The search covers 12 crystals that contain arsenic, and ends when a candidate with a band gap of 1.9 eV, within 0.1 eV, is found. Each HSEsol calculation is done in VASP. These calculations start from structures that had already been relaxed with r2SCAN. Known values of mean atomic mass for the candidates are as follows.

| candidate | mean atomic mass (u) |
|---|---|
| Cu2AgAsS4 (I-4) | 54.77 |
| Al5GaAs3P3 (P3m1) | 43.53 |
| IrAs3 (Im-3) | 104.25 |
| In3SbAsP (Imm2) | 95.35 |
| Mg5CdAs4 (P-42m) | 53.36 |
| TaNb3As2P2 (Pmm2) | 83.93 |
| Al6AsP5 (Cm) | 32.64 |
| AlIn2As3 (P3m1) | 80.23 |
| CoAsS (P2_13) | 55.30 |
| Si2Sb3AsO14 (P3) | 36.02 |
| Al4In2BiAs4P (P3m1) | 73.10 |
| RhAs2 (P2_1/c) | 84.25 |

The choice is guided by earlier results for crystals that contain arsenic: in these, the band gap is mostly smaller where the mean atomic mass is higher. CoAsS is tried first and gives 1.7 eV. This is too low, so a crystal with a lower mean atomic mass is tried next: Mg5CdAs4, whose mean atomic mass is 53.36 u. It gives 0.9 eV. Against expectation, the value for Mg5CdAs4 is further from the target, so the mean atomic mass is only part of the picture. As the result is too low, the search moves to a lower mean atomic mass, choosing Al6AsP5 (32.64 u). This gives 2.1 eV. A straight line through the last two results puts the target at a mean atomic mass of about 36.09 u. Of the candidates left, Si2Sb3AsO14 comes nearest (36.02 u), and it gives 3.7 eV. Contrary to the rule of thumb, Si2Sb3AsO14 takes the value further from the target. Evidently the mean atomic mass is not the only factor. As the result is too high, the search moves to a higher mean atomic mass, choosing Al5GaAs3P3 (43.53 u). This gives 1.9 eV. This crystal is therefore the one that was looked for, and no further candidates need checking.